## Matching a target maximum zone-centre phonon frequency without LO shift within a set of crystals of three elements

The question here is which of 12 crystals of three elements has a maximum zone-centre phonon frequency without LO shift of 268.8 cm⁻¹ to within 20.0 cm⁻¹. We calculate the maximum zone-centre phonon frequency without LO shift candidate by candidate with PBEsol+D3, using SIESTA. The volume per atom of each candidate is known from earlier calculations and is listed below.

```
candidate  structure  volume per atom (Å³)
ZnCdSe2          R3m                25.090
Ga2SeS           R3m                22.515
Li4NF         I4_1/a                 9.546
Cs2SnI6        Fm-3m                40.850
BiSbSe3          R3m                26.828
GaIn2Sb3       I-4m2                32.486
MgGeN2          R-3m                 9.508
Hg4TeSe3       P-43m                29.483
GaAlAs2          R3m                22.867
BaBrF         P4/nmm                24.154
Mg4TeS3         P3m1                24.786
GaIn2Sb3        Imm2                32.419
```

For crystals of three elements, earlier results indicate that the maximum zone-centre phonon frequency without LO shift is mostly lower where the volume per atom is larger. We rely on this when choosing candidates.

The search starts with GaAlAs2, which gives 367.4 cm⁻¹.

This is too high, so we turn to a crystal with a larger volume per atom: Hg4TeSe3, whose volume per atom is 29.483 Å³. It gives 186.3 cm⁻¹.

A linear estimate from the two latest results points to a volume per atom around 26.469 Å³, and BiSbSe3 (26.828 Å³) is the nearest candidate still left. It gives 200.1 cm⁻¹.

The result falls short of the target, which points to a smaller volume per atom. We therefore take BaBrF (24.154 Å³) and obtain 275.0 cm⁻¹.

That result lies within the tolerance, which makes this crystal the one sought. The search took four runs in total.